### Share of Li replaced by Na needed to reach a target band gap in LiF (rock salt)

For LiF (rock salt), the question is which share of Li replaced by Na gives a band gap of 6.664 eV, within 0.100 eV. Calculations with PBE+D3(BJ), run in CP2K, are used to answer it. The data set covers the settings 0, 33.3, 66.7 and 100 % and no others.

We begin at 0 %, where the calculation gives 9.181 eV. The search began at one boundary of the settings, where the value proved too high. Moving to the only side left, it tries 33.3 % and finds 7.537 eV. The value came closer to the target but did not reach it, so the next run is at 66.7 %, further along. The result is 6.682 eV. This meets the target within the tolerance, and the search stops after three runs.